Which of 8 crystals of three elements has a density of 4.38 g/cm³, within 0.09 g/cm³? To answer this, the density of one candidate after another is calculated with PBE+D3(BJ) in VASP 6.6.1. The table below gives the known mean atomic mass of every candidate.

| candidate | structure | mean atomic mass (u) |
|---|---|---|
| HfBr2F2 | Cmmm | 75.3 |
| InB2P3 | P-6m2 | 38.2 |
| VPC2 | P6_3mc | 26.5 |
| Ga3P3H2 | R3m | 38.0 |
| Cd3HgSe4 | Pm | 106.7 |
| W4Se3S5 | Cm | 94.4 |
| Ga3Se2S | Cm | 66.5 |
| GdAlO3 | P3m1 | 46.4 |

Previous work on crystals of three elements indicates that a higher mean atomic mass usually accompanies a higher density. This relation helps decide which candidate to try next.

We begin with Cd3HgSe4, for which the calculation gives 6.13 g/cm³.

The value is above the target. The next candidate therefore has a lower mean atomic mass: HfBr2F2, at 75.3 u, gives 4.43 g/cm³.

Its result matches the target of 4.38 g/cm³ within the tolerance, so the search stops after two runs with this crystal.